### Tl2O (sheet): setting the ionisation energy by share of O replaced by N

The task is to find the share of O replaced by N at which the ionisation energy of Tl2O (sheet) reaches 4.468 eV, within 0.030 eV. We answer this with r2SCAN calculations in the unnamed plane-wave code. Calculations are limited to this set: 0, 6.25, 11.11 and 25 %.

The first setting is 6.25 %, which gives 4.800 eV.

The value is above the target, but from a single run we cannot tell the direction. A second run at 25 % gives 4.479 eV.

The result lies within the tolerance, which completes the search.